Question: which of 12 crystals of space group P4/mmm has a density of states near the Fermi level of 0.880 states/eV per atom, within 0.050 states/eV per atom? The density of states near the Fermi level is calculated with PBE in VASP 6.6.1, one candidate at a time. Geometries were not relaxed here. They were taken from a relaxation with PBEsol. The table lists the mean atomic mass of all candidates, known beforehand.

```
candidate,mean atomic mass (u)
La2TiNiO6,48
PdPt,151
Co2Ni5Pt,76
La2HfNiO6,61
CaPd5Se,93
NbAl2Ni4Mo,60
Mn6AlNiC2,44
MnGa,62
AlNi6Pt,72
Ca2VFeO6,28
Sr2HfNbO6,54
CoCuW2,123
```

Earlier results for crystals of space group P4/mmm show that a higher mean atomic mass mostly goes with a higher density of states near the Fermi level. This guides the choice.

First candidate: MnGa, with 0.460 states/eV per atom. Too low. Next is a crystal with a higher mean atomic mass, CaPd5Se at 93 u. Result: 0.370 states/eV per atom. For CaPd5Se, the value moved the wrong way. The mean atomic mass is not the only factor. The search goes on. Since the value is below the target, a candidate with a higher mean atomic mass follows: CoCuW2, at 123 u. Result: 0.864 states/eV per atom. This is the one that was looked for, with the target of 0.880 states/eV per atom met.